Which of 11 crystals that contain niobium had a bulk modulus of 142.8 GPa, within 5.0 GPa? To find out, we calculated the bulk modulus of one candidate at a time, using PET-OMat-S in UPET. Earlier calculations had given us the formation energy for each candidate. The table below lists them.

| candidate | structure | formation energy (eV/atom) |
|---|---|---|
| Hf4NbCrN6 | P-3m1 | -1.45 |
| Nb3V2CN4 | R-3m | -0.83 |
| Zr2HfNbSi4 | Pm | -0.82 |
| Nb3Al | Pm-3n | -0.18 |
| TaNbMo2C2 | P3m1 | -0.37 |
| NbMoSi4 | Cmmm | -0.46 |
| Ta3Nb3C2N4 | C2 | -0.84 |
| HfNb6N7 | R-3m | -1.04 |
| Zr4Nb2C3N3 | Pm | -1.25 |
| NbMnC | I-4m2 | -0.08 |
| Ta2NbCo9 | P-3m1 | -0.21 |

Our choice was guided by earlier results for crystals that contain niobium. In those, a higher formation energy had mostly come with a lower bulk modulus. We started with TaNbMo2C2. Its bulk modulus was 241.3 GPa. Too high. We moved to a crystal with a higher formation energy and chose NbMnC, at -0.08 eV/atom. Its result was 132.2 GPa. From a linear estimate through the last two points, the target lay near a formation energy of -0.11 eV/atom. The nearest candidate left was Nb3Al, with -0.18 eV/atom. Its result was 143.7 GPa. That was close enough: Nb3Al gave 143.7 GPa. We needed three runs to find it.